Which of 12 crystals of 5 elements has a minimum direct gap of 1.0 eV, within 0.2 eV? The minimum direct gap is calculated with HSE06 in VASP, one candidate at a time. These calculations start from structures that had already been relaxed with r2SCAN.

We already know the mean atomic mass of all candidates:

```
candidate              mean atomic mass (u)
Li2MgSiSe3S (Cm)                         42
ZnCd2Hg3Te3S3 (Cm)                      114
TaAlSiGeO8 (I-4m2)                       36
BaCaZrHfO6 (I-4)                         54
LaAg2SbSe2O2 (P4mm)                      83
ScAl2CNO (R-3m)                          23
KBaZrNbO6 (F-43m)                        46
ZnCu2GeSe2S2 (Pmn2_1)                    61
In2CuAuTe2Se2 (C2)                      113
LaYCu2Te2O2 (P4mm)                       80
Sr2Li2SeSF2 (P4mm)                       42
LaYTaNbO8 (P2)                           52
```

Earlier calculations on crystals of 5 elements show that the minimum direct gap mostly decreases as the mean atomic mass increases. This rule, which we apply only to crystals of 5 elements, guides the choice.

Starting with ZnCd2Hg3Te3S3, we find a minimum direct gap of 0.2 eV. This is too low, so we turn to a crystal with a lower mean atomic mass: In2CuAuTe2Se2, with 113 u. It gives 0.3 eV. We are below the target, so we move to LaAg2SbSe2O2, with a lower mean atomic mass of 83 u. Its result is 1.0 eV. Since this crystal meets the target, the search is finished after three runs.